Adjusting the pressure to obtain the required lattice parameter c in TaCo3 (R-3m)

Using LAMMPS 22 Jul 2025 with EAM, a series of runs is made to locate the pressure at which the lattice parameter c of TaCo3 (R-3m) matches 18.663 Å to within 0.030 Å. Only the settings 0, 5, 10 and 15 GPa are available for these runs.

At 0 GPa, the starting point, the result is 18.871 Å.

It is known that pressure usually shortens the lattice parameters. With the present value too high, the search therefore moves to 5 GPa, which returns 18.726 Å.

Continuing in the same direction, since the last step did not go far enough, a run at 15 GPa gives 18.472 Å.

The target therefore lies between the results at 5 GPa and 15 GPa, so the next run is at 10 GPa, between the two. It gives 18.594 Å.

The target of 18.663 Å falls between the results for 5 GPa and 10 GPa, two neighbouring settings, and outside the tolerance of both. The search therefore closes with no setting found. The nearest result is 18.726 Å, from 5 GPa, and a straight-line estimate places the target at about 7.4 GPa.

The table below gives each of the runs described above, in the order in which they were completed.

```
pressure (GPa)	c (Å)
0	18.871
5	18.726
15	18.472
10	18.594
```